The question here is which of 8 crystals of space group R-3 has a refractive index at 589 nm of 2.48, to within 0.04. We calculate the refractive index at 589 nm for one candidate at a time with HSE06 in VASP.

We already have the band gaps of all the candidates from earlier work:

```
candidate  band gap (eV)
La2AlGaO6          5.940
LiVO3              4.173
La2ScAlO6          6.195
VAgO3              2.857
VAuO3              1.575
VCuO3              1.693
Ba2BiSbO6          2.885
MgSiO3             8.195
```

For crystals of space group R-3, previous results suggest that the refractive index at 589 nm is usually lower when the band gap is larger. This steers the search.

Starting with VAuO3, the result is 2.98. This is above the target, so we move to a crystal with a larger band gap, namely Ba2BiSbO6 (2.885 eV), which gives 2.14. The linear estimate from the last two results is a band gap of about 2.355 eV. The closest remaining candidate is VAgO3, at 2.857 eV, which gives 2.50. The result meets the target of 2.48, so this is the crystal we wanted.